Which of 12 crystals that contain sulfur has a minimum direct gap of 1.105 eV, within 0.100 eV? Candidates are run in turn with PBE0@PBE in GPAW. All structures were first relaxed with PBEsol and then used as input. The known mean atomic mass of each candidate is listed below.

| candidate | mean atomic mass (u) |
|---|---|
| Si2CSO (Cc) | 23.25 |
| InTlS2 (P6_3/mmc) | 95.83 |
| Mg5TeS4 (I4/m) | 37.74 |
| CdHgS2 (P-4m2) | 94.28 |
| Cs2Pt3Se2S2 (Fmm2) | 119.24 |
| Al2S3 (Cc) | 30.03 |
| Zn5CdS6 (P3m1) | 52.64 |
| Pb3SeS2 (I4/mmm) | 127.45 |
| RbSO2F (P2_1/m) | 33.70 |
| CaMoS4 (I4_1/a) | 44.04 |
| Zn3TeSeS (P3m1) | 72.46 |
| Mg2SeS (P-4m2) | 39.91 |

For crystals that contain sulfur, earlier results link a higher mean atomic mass to a mostly smaller minimum direct gap. The next candidate is chosen on that basis.

Starting with InTlS2, the calculated minimum direct gap is 2.567 eV.

This is too high, so a crystal with a higher mean atomic mass is next: Pb3SeS2, with 127.45 u. It gives 1.145 eV.

The value agrees with 1.105 eV within tolerance, which identifies this crystal as the one being searched for.